Runs with PBE in VASP determine the share of B replaced by Al at which Mg3B2S6 (Pnnm) has a formation energy of -1.18 eV/atom, within 0.02 eV/atom. Only the settings 0, 25, 50, 75 and 100 % are available for this search.

The search begins at 0 %, which yields -0.93 eV/atom. The first result, from a setting at the end of the range, lies above the target. The remaining settings all lie on one side, and the search picks 25 % from them. This run returns -1.00 eV/atom. A linear estimate from the last two runs puts the target near 89 %. The run at 100 %, the closest setting available, gives -1.26 eV/atom. By a linear estimate from the last two runs, the target lies at about 77 %. At the nearest setting, 75 %, the result is -1.17 eV/atom. This result is close enough to -1.18 eV/atom, and the search ends after four runs.